We want the minimum direct gap of BaTiO3 (P4mm) at 2.29 eV, within 0.01 eV. Calculations with PBE in GPAW tell us which pressure achieves this. Here the calculation accepts only a few settings, namely 0, 2.5, 5 and 7.5 GPa.

The first run, at 0 GPa, gives 2.36 eV. Our first choice is the setting at one end of the range, and the result is too high. Only one side is left to search. We continue with 5 GPa, which gives 2.22 eV. If we draw a straight line through the last two results, it hits the target near 2.5 GPa. At 2.5 GPa, the nearest setting, we obtain 2.29 eV. We are now within the tolerance, so no further run is needed. The search takes three runs in total.